## Finding the pressure at which AlBN2 (Amm2) reaches a target lattice parameter c

The aim of this numerical experiment is to find the pressure at which the lattice parameter c of AlBN2 (Amm2) reaches 15.0328 Å, within 0.0020 Å, using MACE-MPA-0+D3(BJ) calculations in MACE 0.3.16. The setup permits computations at 0, 2, 4 and 6 GPa, and no further settings are included in the series.

The first run, at 6 GPa, gives 15.0045 Å.

As the current result is too low and pressure usually shortens the lattice parameters, the search continues on the side this indicates, with 2 GPa. That run gives 15.0332 Å.

This lies within the tolerance around the target of 15.0328 Å, so the search ends here after two runs.